### Finding the strain along [100] under uniaxial stress that gives BaSrTi2O6 (Cm) the uniaxial stress we want

We run VASP with PBEsol on BaSrTi2O6 (Cm) and change the strain along [100] under uniaxial stress until the uniaxial stress lands on 1.094 GPa, within 0.200 GPa. The runs are limited to -1, -0.5, +0.5 and +1 %, and nothing in between.

Our first try is at +1 %, and it comes out at 1.636 GPa. Right now we are too high. Here the physics helps: more stretching needs more tensile stress. That points us to +0.5 %, which gives 0.751 GPa. Here the search runs out of settings. 1.094 GPa sits between what +0.5 % and +1 % give, and those two are neighbours, but each falls outside the tolerance. The best we have is +0.5 % at 0.751 GPa. A straight line between their results crosses 1.094 GPa near +0.69 %.